Debye temperature of crystals of space group R-3m: search for a target value

Calculations with r2SCAN in the unnamed plane-wave code determine the Debye temperature of 11 crystals of space group R-3m, one at a time, until one comes to 596.8 K, within 20.0 K.

Earlier calculations provide the mean nearest-neighbour distance of all candidates. They are listed here.

| candidate | mean nearest-neighbour distance (Å) |
|---|---|
| LiBiTe2 | 3.084 |
| ZrTaGe2 | 2.650 |
| Ti2Co3Ir3 | 2.617 |
| ZrTaC2 | 2.267 |
| Ti3Co4Cu | 2.446 |
| Ta2Nb3 | 2.821 |
| GaCuO2 | 1.884 |
| Ta2VB6 | 1.957 |
| SrNiF6 | 1.884 |
| MgSn2P2 | 2.690 |
| ZrTaSi2 | 2.606 |

Among crystals of space group R-3m, a larger mean nearest-neighbour distance has mostly gone with a lower Debye temperature in earlier results. The search uses this to pick the next candidate.

1. Ta2VB6 comes first and gives a Debye temperature of 752.7 K.
2. The result exceeds the target. ZrTaC2, whose mean nearest-neighbour distance is larger at 2.267 Å, follows and gives 647.7 K.
3. A linear estimate from the last two results gives a mean nearest-neighbour distance of about 2.417 Å. Of the remaining candidates, Ti3Co4Cu (2.446 Å) is closest. It yields 362.0 K.

Closest result: ZrTaC2, with 647.7 K. According to the results and the search rule, the wanted mean nearest-neighbour distance lies between 2.267 Å and 2.446 Å. None of the untried candidates has a value there.